Question: which biaxial strain in the (001) plane gives In7Cu2Ag2Au (P2) a density of 8.98 g/cm³, to within 0.01 g/cm³? Runs with MACE at the MACE-MPA-0 level settle it. Runs are available only at -3, -2, -1 and 0 %.

The run at 0 % comes first and gives 8.78 g/cm³.

-2 % is run next, because the value is too low and stretching a crystal usually lowers its density. It gives 8.92 g/cm³.

A linear estimate from the last two runs puts the target at about -2.9 %, so we run the closest setting, -3 %, and get 8.98 g/cm³.

The result is within tolerance, which ends the search after three runs.